Reaching a set maximum zone-centre phonon frequency without LO shift in Na2GaCoO4 (C2/m) by changing the strain along [010] under uniaxial stress

For Na2GaCoO4 (C2/m), which strain along [010] under uniaxial stress brings the maximum zone-centre phonon frequency without LO shift to 555 cm⁻¹, within 1 cm⁻¹? We calculate it with PET-OMat-S+D3(BJ), using UPET 0.3.1. The settings we can actually compute are 0, +0.8, +1.6 and +2.4 %, and no others.

The first run, at 0 %, gives 564 cm⁻¹. The first run used an end of the available range and gave a value above the target. Only settings on one side remain, so +1.6 % is run next. It gives 558 cm⁻¹. Drawing a line through the last two points puts the target near +2.40 %. We take +2.4 %, the closest option, and get 555 cm⁻¹. This is close enough to 555 cm⁻¹, within the tolerance. The search ends after three runs.

Laid out in one table, in the order they were done, the runs look like this:

```
strain (%)  max. phonon at Γ, no LO shift (cm⁻¹)
0                                            564
1.6                                          558
2.4                                          555
```